Which of the crystals of space group P4/mmm that contain sulfur has the elastic constant C11 we want?

I look among 12 crystals of space group P4/mmm that contain sulfur for one with an elastic constant C11 of 105.81 GPa, within 5.00 GPa. Each candidate is calculated separately with PBE in the unnamed plane-wave code. The table below lists the volume per atom of each candidate, taken from earlier calculations.

| candidate | volume per atom (Å³) |
|---|---|
| MgHgS2 | 20.02 |
| CdHgS2 | 21.17 |
| WSO6 | 12.41 |
| GaInS2 | 20.89 |
| Na4Ca2CS2 | 23.27 |
| BaSnSO2 | 18.50 |
| MgZnS2 | 17.27 |
| Ba2MnHgS4 | 30.11 |
| Sn2SeS | 26.49 |
| Eu2TeS | 30.37 |
| Na4Mg2CS2 | 20.71 |
| Cd2SeS | 22.20 |

I choose the candidates using a trend from earlier results: among crystals of space group P4/mmm that contain sulfur, the elastic constant C11 is mostly lower where the volume per atom is larger. The first candidate is MgZnS2, and its elastic constant C11 comes out as 146.99 GPa. Since the value is too high, I move to BaSnSO2, whose volume per atom is larger at 18.50 Å³. The result is 183.69 GPa. Against the rule of thumb, BaSnSO2 takes me further from the target. The volume per atom alone does not decide the result, and I go on. I need a lower value, so I go to a crystal with a larger volume per atom. For Cd2SeS, with 22.20 Å³, I get 104.96 GPa. This is the crystal I was looking for, so the search ends after three runs.